Target: volume per atom of AlCu3 (Fm-3m) equal to 12.56 Å³, tolerance 0.02 Å³. Variable: biaxial strain in the (110) plane. Method: SevenNet-0. Program: SevenNet. Runs are available only at the following settings: -1.5, -0.75, 0, +0.75 and +1.5 %.

Starting at 0 %, the result is 12.40 Å³.

The current result is too low. It is known that stretching a crystal usually gives it more volume. Accordingly, +1.5 % is chosen next. Result: 12.57 Å³. The result agrees with the target of 12.56 Å³ within the tolerance. The search is complete after two runs.